To find which of 11 crystals that contain zinc reaches a band gap of 1.24 eV within 0.20 eV, the candidates are calculated one after another with VASP 6.6.1 at the G0W0@PBE level. The crystal structures used here had previously been relaxed with r2SCAN. For all candidates the mean atomic mass is available in advance, as the following table shows.

```json
[
  {"candidate": "Mg2ZnO3", "structure": "P-3m1", "mean atomic mass (u)": 27.0},
  {"candidate": "ZnCd2HgS4", "structure": "P3m1", "mean atomic mass (u)": 77.4},
  {"candidate": "RbZnCO3F", "structure": "P-6m2", "mean atomic mass (u)": 32.8},
  {"candidate": "Zn2SeS", "structure": "P-4m2", "mean atomic mass (u)": 60.4},
  {"candidate": "Zn3CdTe2Se2", "structure": "Pm", "mean atomic mass (u)": 90.2},
  {"candidate": "ZnHgSeS", "structure": "P3m1", "mean atomic mass (u)": 94.3},
  {"candidate": "ZnSe", "structure": "wurtzite", "mean atomic mass (u)": 72.2},
  {"candidate": "ZnCdGe2O6", "structure": "R3", "mean atomic mass (u)": 41.9},
  {"candidate": "CaZnC2O6", "structure": "R-3", "mean atomic mass (u)": 22.5},
  {"candidate": "TiZnO3", "structure": "R-3", "mean atomic mass (u)": 32.2},
  {"candidate": "ZnGe2SnO7", "structure": "C2", "mean atomic mass (u)": 40.1}
]
```

Earlier results for crystals that contain zinc show that those with a higher mean atomic mass mostly have a smaller band gap, and this trend guided the choice of candidates. The first calculation, for ZnHgSeS, returns 0.80 eV. Because the last value is too low, Zn3CdTe2Se2 is chosen next for its lower mean atomic mass of 90.2 u, yielding 1.27 eV. The crystal thus satisfies the requirement, and the search concluded after two runs.